Using PBE in CP2K 2026.2, I searched for the biaxial strain in the (100) plane at which the calculated minimum direct gap of W4SeS7 (Cm) equals 1.31 eV to within 0.01 eV. The crystal structures were relaxed beforehand with PBE+D3(BJ). Calculations can be carried out only at the following settings: -2.4, -1.6, -0.8 and 0 %.

The first run, at 0 %, gave 1.47 eV.

Starting from an extreme setting gave a value that was too high. With every remaining setting on one side, -1.6 % was tried next, and the result was 1.37 eV.

A straight line through the last two runs reaches the target at about -2.56 %. The nearest available setting is -2.4 %, which gave 1.31 eV.

This lies within the tolerance around the target of 1.31 eV, so I ended the search after three runs.